The task here is to find the pressure at which the mean nearest-neighbour distance of RbKAu2 (Heusler) comes to 3.37 Å, within 0.01 Å. We answer it by calculation with PBEsol in GPAW 26.7.0. For this question the available settings are 0, 1, 2, 3 and 4 GPa, and the answer must be drawn from among them.

We begin at 3 GPa and obtain 3.29 Å.

The value so far is too low. Since pressure usually brings the atoms closer together, the next setting lies on the side that corrects this, and it is 1 GPa. It gives 3.37 Å.

The result meets the target of 3.37 Å within the tolerance, which ends the search after two runs.